# Finding the biaxial strain in the (100) plane that gives Nb4N5 (I4/m) a target mean nearest-neighbour distance

This section finds the biaxial strain in the (100) plane that gives Nb4N5 (I4/m) a mean nearest-neighbour distance of 2.075 Å. The tolerance is 0.003 Å. PBE calculations in Quantum ESPRESSO 7.5 are used. Runs are possible only at -4.5, -3, -1.5 and 0 %.

The first run, at 0 %, gives 2.116 Å.

The current result is too high. It is known that stretching a crystal usually moves its atoms apart. This points to -1.5 %, which gives 2.095 Å.

From a straight line through the last two points, the target lies at about -2.9 %. The run at -3 % gives 2.075 Å.

This value is within the tolerance of the target. The search took three runs in total.